**Finding the biaxial strain in the (001) plane at which Si2CN4 (Aea2) reaches a chosen minimum direct gap**

We want to know the biaxial strain in the (001) plane for which the minimum direct gap of Si2CN4 (Aea2) comes to 4.455 eV within 0.008 eV. Calculations with PBEsol, carried out in Quantum ESPRESSO, will tell us. For this task, the runs have been set up at -2.4, -1.2, 0, +1.2 and +2.4 % and at no other settings.

As a starting point we take 0 %, and the result is 4.311 eV. The value lies below the target. Since one run does not show the direction, we try -1.2 % next, which gives 4.332 eV. The direction was right, the distance too small. Going on to -2.4 %, we get 4.450 eV. This lies within the tolerance of the target, so the search ends here.